# LaLuO3 (P3m1): volume per atom as controlled by biaxial strain in the (0001) plane

Target: a volume per atom of 14.280 Å³ ± 0.020 Å³ for LaLuO3 (P3m1). The setting varied is biaxial strain in the (0001) plane, and each run is a PBEsol calculation in VASP. The available settings are limited to -1.6, -0.8, 0, +0.8 and +1.6 %.

Starting at 0 %, the value obtained is 14.102 Å³.

It is known that stretching a crystal usually gives it more volume. As the value at this point was too low, +1.6 % was chosen next and returned 14.288 Å³.

That lies close enough to 14.280 Å³, and the search stops after two runs.

Between the runs, an interpolated estimate for exactly 14.280 Å³ is +1.531 %.